Screening crystals of space group R-3m by volume per atom

Calculations with PBEsol, run in the unnamed code, are used here to find which of 13 crystals of space group R-3m has a volume per atom of 27.46 Å³, within a tolerance of 0.80 Å³, testing one candidate at a time.

The mean atomic mass needs no new calculation, since it is known for every candidate. Here it is.

| candidate | mean atomic mass (u) |
|---|---|
| ScAuO2 | 68.48 |
| Au3Pt2 | 196.21 |
| ZnPbTe2 | 131.94 |
| LiFe6Ge4 | 57.50 |
| BaSrTe2 | 120.04 |
| Hf2InC | 120.95 |
| InAuN2 | 84.95 |
| Sc3GaN4 | 32.58 |
| GaAlN2 | 31.18 |
| BaCu4As2 | 77.34 |
| TiW2B6 | 53.38 |
| CoCuSi4 | 39.14 |
| LiAgO2 | 36.70 |

The choice of candidates is guided by what earlier results show for crystals of space group R-3m: a higher mean atomic mass usually comes with a larger volume per atom.

1. The calculation for TiW2B6, the first candidate, gives 8.56 Å³.
2. The last result lies below the target, which calls for a higher mean atomic mass. The candidate ZnPbTe2, at 131.94 u, yields 27.61 Å³.

With this, the target of 27.46 Å³ is met within the tolerance, and the search among the crystals is over.